This search looks among 9 crystals that contain scandium for one whose minimum direct gap equals 4.52 eV, within 0.10 eV. Candidates are calculated one after the other with PBEsol in SIESTA 5.4.2.

The following table gives the formation energy of the candidates, as obtained in earlier calculations.

| candidate | structure | formation energy (eV/atom) |
|---|---|---|
| YScO3 | R3c | -3.7143 |
| LaScAl2O6 | Fm-3m | -3.3481 |
| ScAl2GaN4 | R3m | -1.3922 |
| ScInO3 | R3m | -2.6379 |
| MgSc4ZnS8 | F-43m | -1.8830 |
| Ca2ScNbO6 | Pmm2 | -3.2061 |
| Y2ScAlO6 | R-3 | -3.5582 |
| ScAlO3 | R-3c | -3.4579 |
| Sc2Se3 | Immm | -1.7697 |

Previous results for crystals that contain scandium point to a common trend, in which candidates with a higher formation energy mostly have a smaller minimum direct gap. This trend is used to pick the next candidate.

For the first candidate, ScAl2GaN4, the calculation gives 2.24 eV. To bring the value up, the next candidate should have a lower formation energy. The choice is ScInO3, at -2.6379 eV/atom, which gives 2.11 eV. The calculation for ScInO3 did not follow the rule of thumb and moved away from the target. This means the formation energy does not account for everything, and further candidates are tried. Since the value is too low, a candidate with a lower formation energy is chosen next. This is YScO3, whose formation energy is -3.7143 eV/atom, and its result is 4.57 eV. This crystal is the one that was looked for, so the search ends here.